### Target band gap in crystals of three elements

Among 10 crystals of three elements, one with a band gap of 4.625 eV, within 0.100 eV, is sought. The band gap is obtained with PBE0@PBE in GPAW 26.7.0, one candidate per run. All structures had previously been relaxed with PBEsol.

The candidates and their known mean atomic mass are as follows.

<table>
<tr><th>candidate</th><th>mean atomic mass (u)</th></tr>
<tr><td>MgZn2O3 (P6_3mc)</td><td>34</td></tr>
<tr><td>NaNF6 (Fm-3m)</td><td>19</td></tr>
<tr><td>Mg2Pt3O8 (R-3m)</td><td>59</td></tr>
<tr><td>MgZn3O4 (Cm)</td><td>36</td></tr>
<tr><td>Na3LiO2 (Pn-3m)</td><td>18</td></tr>
<tr><td>Si3Ge3N8 (Pm)</td><td>30</td></tr>
<tr><td>ZnIn2Se4 (I-4)</td><td>87</td></tr>
<tr><td>Zn3CdO4 (Amm2)</td><td>47</td></tr>
<tr><td>BeSnAs2 (I-42d)</td><td>69</td></tr>
<tr><td>AlInO3 (R32)</td><td>38</td></tr>
</table>

The candidates are crystals of three elements. For such crystals of three elements, earlier results link a higher mean atomic mass with a smaller band gap in most cases. The choice relies on this link. The first calculation, for ZnIn2Se4, yields a band gap of 2.469 eV. To bring the value up, Zn3CdO4 is calculated next, with a lower mean atomic mass of 47 u. It yields 2.697 eV. The value falls short of the target, so the search moves to a lower mean atomic mass. Na3LiO2, at 18 u, gives 4.665 eV. The value falls inside the tolerance. This is the crystal the search was for.